Which strain along [001] under uniaxial stress brings the band gap of ZnCdSnO4 (Pmma) to 0.54 eV, give or take 0.01 eV? Runs with optB88-vdW in SIESTA settle it. All geometries had first been relaxed with r2SCAN, a different method from the one used here. The available runs cover -3, -2, -1 and 0 % and nothing in between.

A first run at 0 % returns 0.45 eV. The search began at one boundary of the settings, where the value proved too low. Moving to the only side left, it tries -1 % and finds 0.50 eV. Treating the change between the last two runs as linear, we expect the target near -1.8 %. The run at -2 %, the nearest available, gives 0.54 eV. This result falls inside the tolerance, and the search stops here.